We want the share of La replaced by Y that brings the volume per atom of La3NbO7 (Cmcm) to 13.3 Å³, to within 0.1 Å³. Calculations with PBE in VASP are used to find it. Only the settings 0, 33.3, 66.7, 83.3 and 100 % can be used for runs.

We start at 33.3 % and obtain 14.5 Å³. The value is too high. With only one run we cannot tell the direction, so we try 66.7 % next and get 13.9 Å³. Still short of the target after a step in the right direction, we go on to 100 %. The result is 13.3 Å³. The result is within the tolerance, which ends the search.

The following table gives each run from the steps above, in the order in which they were made.

```
share replaced (%),volume per atom (Å³)
33.3,14.5
66.7,13.9
100,13.3
```